## Finding a crystal with a chosen transverse speed of sound among crystals of space group Cm

There are 12 crystals of space group Cm to choose from. We want one whose transverse speed of sound is 2.39 km/s, within 0.10 km/s, and we calculate one candidate at a time with PET-OMat-S in UPET. The volume per atom of each candidate has been calculated before. These results are collected below.

| candidate | volume per atom (Å³) |
|---|---|
| Sc2AlInN4 | 11.16 |
| Si5Ge5SnC | 20.75 |
| Si10GeSn | 21.73 |
| CoNi2RhRu | 12.07 |
| Zn4Pb4SeS7 | 25.01 |
| W5Mo3N8 | 10.24 |
| Nb4VC2N3 | 10.84 |
| Si3Ge5Pb2 | 25.92 |
| Al2AsP | 22.16 |
| Ba4Y2ScAlSe10 | 30.50 |
| TaCo3Cu2 | 12.30 |
| ZrHf2TiN4 | 11.34 |

A trend from earlier results guides the choice. Among crystals of space group Cm, those whose volume per atom is larger mostly have a transverse speed of sound that is lower. We start the search with Sc2AlInN4 and obtain 4.72 km/s. The value is above the target. We therefore choose Si3Ge5Pb2, which has a larger volume per atom of 25.92 Å³, and obtain 2.33 km/s. We are now within the tolerance, so this is the crystal the search was meant to find.